Tuning the density of AlCuO2 (R-3m) by strain along [0001] under uniaxial stress

The aim is to find the strain along [0001] under uniaxial stress that brings the density of AlCuO2 (R-3m) to 5.05 g/cm³ within 0.01 g/cm³, using PBEsol calculations performed in GPAW. The available runs are restricted to the settings -2, -1, 0, +1 and +2 %.

A first calculation at −2 % gives 5.12 g/cm³.

It is known that stretching a crystal usually lowers its density. With the present value too high, the appropriate next setting is −1 %, and it gives 5.10 g/cm³.

The last change went the right way but fell short, so the next run is made further on, at +1 %. It gives 5.05 g/cm³.

The result agrees with the target of 5.05 g/cm³ within the tolerance, so no further run is needed.